We search for the biaxial strain in the (0001) plane that brings the Fermi velocity of Ir (hcp) to 5.548 ×10⁵ m/s within 0.020 ×10⁵ m/s, using PBE in CP2K 2026.2. Runs are available at -3, -2, -1 and 0 % and at no other setting.

A first calculation at 0 % gives 5.325 ×10⁵ m/s. Because the first run sits at an extreme setting and falls short of the target, every remaining candidate lies on one side of it. The next run uses -2 % and yields 5.686 ×10⁵ m/s.

A straight line through the two latest points meets the target near -1.2 %. At -1 %, the closest available setting, we obtain 5.535 ×10⁵ m/s. This falls inside the tolerance, and no further run is needed.